To find the biaxial strain in the (0001) plane that brings the band gap of HfSiO4 (P-6m2) to 4.604 eV (tolerance 0.020 eV), we ran a series of AM05 calculations in Quantum ESPRESSO. Prior to these calculations, all structures were relaxed with PBEsol. Only the settings -4.5, -3, -1.5 and 0 % are accessible in the present set of runs.

Our initial setting of 0 % gives 4.977 eV. −3 % was tried next, because the first run, made at the end of the range of settings, gave a value that was too high and left candidates on one side only. It gave 4.778 eV. The linear estimate from the last two runs is about −5.6 %. Choosing the nearest setting, −4.5 %, gives 4.596 eV. No further settings were tried, as this value falls within the tolerance. The search thus required three runs.